To find a shear modulus of 29.1 GPa within 2.0 GPa among 10 crystals of space group Pmm2 that contain oxygen, we calculated the candidates one at a time with SevenNet-l3i5 in SevenNet 0.13.0.

From earlier calculations, the candidates have the following values of formation energy:

| candidate | formation energy (eV/atom) |
|---|---|
| Ti2SnPb3O9 | −2.006 |
| BaCaHf2O6 | −3.326 |
| Zr3NbO8 | −3.025 |
| Ba2SrZr3O9 | −3.219 |
| BaSrZr2O6 | −3.213 |
| SrMgHfTiO6 | −3.031 |
| BaSn2PbO6 | −1.773 |
| Ca2In2O5 | −2.086 |
| BaSrZrTiO6 | −3.161 |
| TiSnPb2O6 | −1.840 |

Since earlier results for crystals of space group Pmm2 that contain oxygen show a higher formation energy mostly going with a lower shear modulus, the search follows that pattern when choosing candidates.

Starting with BaSrZrTiO6, we get 71.7 GPa. Since that is too high, we pick Ti2SnPb3O9, whose formation energy is higher at −2.006 eV/atom. Its result is 30.3 GPa. This crystal is the one we were after, and the search ends.